The change in volume per atom of Cu7Rh (P-6m2) as a function of pressure

We seek the pressure that brings the change in volume per atom of Cu7Rh (P-6m2) to −3.069 %. The tolerance is 0.200 %. Calculations use PBEsol in GPAW. Calculations are available only at 2.5, 5, 7.5 and 10 GPa.

Run one uses 7.5 GPa and gives −4.406 %. This is too low. One run does not show which way to go. A second run at 10 GPa gives −5.650 %. The last two runs suggest, by a straight line, about 4.8 GPa. The closest setting we can use is 5 GPa. It yields −3.061 %. This is within the tolerance of the target, so the search stops.

A full list of the runs, in order, is given below.

```
pressure (GPa)  change in volume (%)
7.5                           −4.406
10                            −5.650
5                             −3.061
```